## The mean nearest-neighbour distance of SnS2 (P6_3mc) as a function of pressure

At which pressure does the mean nearest-neighbour distance of SnS2 (P6_3mc) reach 2.5333 Å, within 0.0020 Å? Calculations with r2SCAN+D3(BJ) in VASP 6.6.1 are used to answer this. Calculations are available at 0, 2, 4, 6 and 8 GPa and at no other settings.

At 0 GPa, the starting point, the result is 2.5686 Å.

With the current result too high, the next step follows from the fact that pressure usually brings the atoms closer together. That step is 2 GPa, and its value is 2.5558 Å.

A straight line through the last two runs reaches the target at about 5.5 GPa. The nearest available setting is 6 GPa, which gives 2.5340 Å.

Here the result agrees with the target of 2.5333 Å to within the tolerance, and the search closes after three runs.